The question addressed here is which of 11 crystals of space group R-3m reaches a lattice thermal conductivity at 300 K of 2.7 W/(m K), allowing a deviation of 0.4 W/(m K). Candidates were calculated singly with PBEsol in VASP 6.6.1. For every candidate, the mean atomic mass is known beforehand and given below.

```
candidate   mean atomic mass (u)
Sc3GaN4                    32.58
KBiS2                      78.05
Sr2IN                      79.04
TlBiTe2                   167.14
Mg2GaIn3O8                 42.20
RbScO2                     40.61
Sr2PBr                     71.53
KScO2                      29.01
Sc2GaInN4                  41.31
Sr2BrN                     67.29
ZnSiN2                     30.37
```

Among crystals of space group R-3m, a higher mean atomic mass has in earlier results mostly gone together with a lower lattice thermal conductivity at 300 K, and the search makes use of this. The first candidate is Mg2GaIn3O8, whose lattice thermal conductivity at 300 K comes out as 16.3 W/(m K). To lower the result, a candidate with a higher mean atomic mass is needed. TlBiTe2, at 167.14 u, gives 1.3 W/(m K). The value lies below the target. Sr2IN, whose mean atomic mass is lower at 79.04 u, is therefore calculated next and gives 2.8 W/(m K). The value 2.8 W/(m K) obtained for Sr2IN satisfies the target, so no further candidates are calculated.